## LaTaO4 (Cmc2_1): finding the biaxial strain in the (001) plane that gives a chosen band gap

This section determines the biaxial strain in the (001) plane at which LaTaO4 (Cmc2_1) attains a band gap of 3.46 eV, with a tolerance of 0.03 eV. All runs use PBE in SIESTA. Runs are possible at -1.5, 0, +1.5 and +3 % and at no other setting.

We begin at 0 %. The result is 3.31 eV. The result lies below the target. A single run cannot reveal the trend, so the next run is at +3 %. The value there is 2.98 eV. A straight line through the last two runs reaches the target at about −1.4 %. The nearest available setting is −1.5 %, and it gives 3.48 eV. This lies within the tolerance. The search ends here.

The runs discussed so far are summarised in the table below, in the sequence in which they were performed.

| strain (%) | band gap (eV) |
|---|---|
| 0 | 3.31 |
| 3 | 2.98 |
| −1.5 | 3.48 |